Using PBE in VASP 6.6.1, we searched among 11 crystals of space group R3 that contain arsenic for one whose formation energy is −0.354 eV/atom, allowing a deviation of 0.050 eV/atom, and calculated the candidates one by one. Earlier calculations have already given the volume per atom for every candidate, and these values are collected in the following table.

```
candidate,volume per atom (Å³)
Ga6SbAs4P,24.1
SrFeSnAsO6,13.6
BaCo2SbAsO8,14.5
Ga7Sb3As4,26.3
SrFeReAsO6,13.3
Li2BiAsO6,11.5
AlGa2As3,23.7
Ga7Sb3AsP3,24.8
In6AsP5,26.9
Mn2BiAsO6,13.1
Sr14Fe3As12,29.2
```

For crystals of space group R3 that contain arsenic, previous results indicate that the formation energy tends to be higher where the volume per atom is larger, and the choice of the next candidate followed this trend. The first candidate was SrFeSnAsO6, whose formation energy came out as −1.624 eV/atom. This is too low, so we turned next to a crystal with a larger volume per atom, namely In6AsP5, whose volume per atom is 26.9 Å³. It gave −0.227 eV/atom. The last two results, joined by a straight line, suggest a volume per atom of about 25.7 Å³. The nearest remaining candidate is Ga7Sb3As4 (26.3 Å³), for which we found −0.248 eV/atom. With the value above the target, we moved to Ga7Sb3AsP3, whose volume per atom of 24.8 Å³ is smaller, and found −0.259 eV/atom. Since the value lay above the target, the next candidate was AlGa2As3, which has a smaller volume per atom of 23.7 Å³, and its calculation returned −0.384 eV/atom. This is the crystal that was sought, so the search ended here after five runs.